The task is to find out at which strain along [0001] under uniaxial stress the mean nearest-neighbour distance of Ta6CN2 (P312) equals 2.1463 Å, within 0.0008 Å, using calculations with LDA in VASP 6.6.1. For this question, the runs are limited to -1.2, 0, +1.2 and +2.4 %. Other settings cannot be computed here.

The calculation at 0 % comes first and gives 2.1407 Å. The current result is too low. We can use what we know, namely that stretching a crystal usually moves its atoms apart, to pick +1.2 % as the next setting. It gives 2.1442 Å. A linear estimate based on the last two runs points to about +1.9 %. At +2.4 %, the nearest available setting, the result is 2.1480 Å. No setting hits the target of 2.1463 Å. It falls between the results for +1.2 % and +2.4 %, which sit next to each other, yet both miss by more than the tolerance. The nearest result comes from +2.4 %: 2.1480 Å. Drawing a straight line between the two gives an estimate of about +1.9 %.

To sum up, this table shows each run we made, in the same order as in the text.

| strain (%) | mean nearest-neighbour distance (Å) |
|---|---|
| 0 | 2.1407 |
| 1.2 | 2.1442 |
| 2.4 | 2.1480 |